### Finding the share of Te replaced by Se that gives GeSn2Te4 (C2/m) a target lattice parameter c

For GeSn2Te4 (C2/m), the share of Te replaced by Se is changed until the lattice parameter c comes to 7.133 Å, within 0.020 Å. Method: PET-OMAD-S. Program: UPET. Runs are available only at 0, 25, 50, 75 and 100 %.

Run 1 at 0 % gives 7.165 Å. The first run used the setting at the end of the range, and its value was too high. Only settings on one side remain. The next run uses 25 % and gives 7.124 Å. This meets the target of 7.133 Å. No further runs.